**Which strain along [0001] under uniaxial stress gives GeSb2S4 (R3m) the wanted uniaxial stress**

I looked for the strain along [0001] under uniaxial stress that brings the uniaxial stress of GeSb2S4 (R3m) to -0.365 GPa, within 0.030 GPa, using rVV10 in the unnamed plane-wave code and trying one setting after another. Bear in mind that the calculations can be set up at -1, -0.5, +0.5 and +1 % and at no other settings.

My starting point was -0.5 %, and the result there was -0.177 GPa. Since the value was too high and more stretching needs more tensile stress, the sensible next step was -1 %. It gave -0.368 GPa. Since this lies within the tolerance, the search was complete after two runs. Exactly -0.365 GPa would lie at about -0.992 %, going by an interpolation between the runs.